Which of the 11 crystals of the CsCl type has a band gap of 4.85 eV, within 0.20 eV? We calculate the band gap of one candidate after another with G0W0@PBE in ABINIT 10.8.3. All structures had been relaxed with PBEsol before the properties were calculated with a different method.

What we know beforehand is the mean atomic mass of every candidate, listed here:

```
candidate,mean atomic mass (u)
CsH,66.96
CsI,129.91
CsAu,164.94
LiI,66.92
CsCl,84.18
KCl,37.27
TlI,165.64
RbBr,82.69
TlCl,119.91
RbCl,60.46
LiBr,43.42
```

To decide which candidate to try, we rely on earlier results for crystals of the CsCl type, in which those with a higher mean atomic mass mostly have a smaller band gap.

We start with TlI and obtain a band gap of 2.26 eV.

The value is too low. A lower mean atomic mass should help, so we take TlCl, whose mean atomic mass is 119.91 u, and obtain 3.21 eV.

Drawing a straight line through the last two results, we expect the target near a mean atomic mass of 40.97 u. The closest remaining candidate is LiBr (43.42 u), which yields 4.91 eV.

This is the crystal we were looking for, so the search ends here after three runs.